The task is to find which of 12 crystals of the CsCl type has a maximum zone-centre phonon frequency without LO shift of 129.06 cm⁻¹, within 8.00 cm⁻¹. The maximum zone-centre phonon frequency without LO shift is calculated for one candidate at a time with MACE-MPA-0 in MACE.

From previous calculations, the following values of the volume per atom are known for the candidates.

| candidate | volume per atom (Å³) |
|---|---|
| YAu | 23.5 |
| AlFe | 11.7 |
| LiHg | 18.5 |
| ScNi | 16.0 |
| LiPd | 13.5 |
| MnSi | 10.6 |
| HfRu | 17.1 |
| YAg | 24.4 |
| YRh | 20.3 |
| TmCd | 25.3 |
| CuW | 13.7 |
| ErCd | 25.6 |

The choice is guided by a trend seen in earlier results for crystals of the CsCl type: where the volume per atom is larger, the maximum zone-centre phonon frequency without LO shift is mostly lower. The first calculation, for MnSi, yielded 216.98 cm⁻¹. As the value is too high, the search moved to a larger volume per atom, choosing ScNi (16.0 Å³). The calculation gave 171.01 cm⁻¹. Drawing a straight line through the previous two results pointed to a volume per atom of about 20.9 Å³. Among those left, YRh (20.3 Å³) was closest. Its result was 138.56 cm⁻¹. The value lies above the target. The next calculation was for YAu, which has a larger volume per atom (23.5 Å³), and the result was 88.27 cm⁻¹. The search ends here without a match. On the results so far and the rule that guided the search, the wanted crystal should have a volume per atom between 20.3 Å³ and 23.5 Å³, yet none of the untried candidates falls in that range. The closest result was that of YRh, at 138.56 cm⁻¹.